A crystal with the wanted mean nearest-neighbour distance among crystals of space group P-6m2

Target: a mean nearest-neighbour distance of 2.105 Å, within 0.030 Å, among 14 crystals of space group P-6m2. Each candidate is calculated separately with vdW-DF-cx in SIESTA.

The mean atomic mass is already known for each candidate:

\begin{tabular}{lr}
\hline
candidate & mean atomic mass (u) \\
\hline
Sc2AlBi3 & 124 \\
NbVMo2S8 & 49 \\
PtW3S8 & 84 \\
HfMoTe2S2 & 99 \\
NbPI & 84 \\
AlPN2 & 21 \\
W3MoS8 & 75 \\
NbReMo2S8 & 61 \\
ZrMoTe2S2 & 84 \\
In2SeS & 85 \\
NbNiS4 & 47 \\
TiMoTe2S2 & 77 \\
Pd2SnBi & 135 \\
WMoTe4 & 132 \\
\hline
\end{tabular}

Among crystals of space group P-6m2, a higher mean atomic mass has mostly gone with a larger mean nearest-neighbour distance in earlier results, so the search uses that as a guide.

1. The first run is for In2SeS: 2.617 Å.
2. Too high. Going to a lower mean atomic mass, I picked AlPN2 (21 u), which gives 1.835 Å.
3. A straight line through the last two results puts the target at a mean atomic mass of about 43 u. Among the remaining candidates, NbNiS4 comes nearest, at 47 u. It gives 2.366 Å.

Nothing found after three runs. The goal was 2.105 Å, and the results point to a mean atomic mass somewhere between 21 u and 47 u. No candidate left to try sits in that range. The nearest value came from NbNiS4, with 2.366 Å.